For Ru (hcp), the biaxial strain in the (0001) plane giving a density of 12.111 g/cm³ within 0.010 g/cm³ is searched for, using CHGNet 0.3.0 as implemented in the chgnet package. The settings considered here are restricted to -1, 0, +1 and +2 %.

Starting at 0 %, the calculation gives 12.022 g/cm³. It is known that stretching a crystal usually lowers its density. With the current value too low, the calculation was therefore repeated at -1 %, which yielded 12.114 g/cm³. The target is thus reached within the tolerance, and the search was completed after two runs. By interpolation between the runs, the target of exactly 12.111 g/cm³ is placed at about -0.97 %.